## A target transverse speed of sound among crystals that contain tin

The question here is which of 12 crystals that contain tin has a transverse speed of sound of 4.25 km/s, within 0.07 km/s. The transverse speed of sound is calculated with MACE-MPA-0 in MACE, one candidate at a time. The table below gives the mean atomic mass of every candidate, which is known beforehand.

| candidate | mean atomic mass (u) |
|---|---|
| Ba2Sr2Si5Sn3 (Cm) | 78.9 |
| SnPb2TeS2 (C2/c) | 120.8 |
| GeSnO4 (I-4m2) | 42.6 |
| CoAg2Sn (Pmm2) | 98.3 |
| Mg2Zn9SnO12 (P31m) | 39.5 |
| Co2AuSn (P4/mmm) | 108.4 |
| Si4Ge4SnPb3 (Cm) | 95.3 |
| Ge11Sn (P3m1) | 76.5 |
| PtSn3Te8 (P-3m1) | 131.0 |
| Mg2SiSnN4 (I-4) | 31.4 |
| Si3Ge3Sn2 (Pc) | 67.4 |
| ZrSi3GeSnN8 (Pm) | 34.2 |

For crystals that contain tin, earlier results suggest that a higher mean atomic mass usually comes with a lower transverse speed of sound, and the search follows this. We start with Ge11Sn. Its transverse speed of sound is 2.64 km/s. Too low. Moving to a lower mean atomic mass, the search takes Mg2SiSnN4, at 31.4 u, which returns 4.22 km/s. This is the crystal we were looking for, and the search ends here.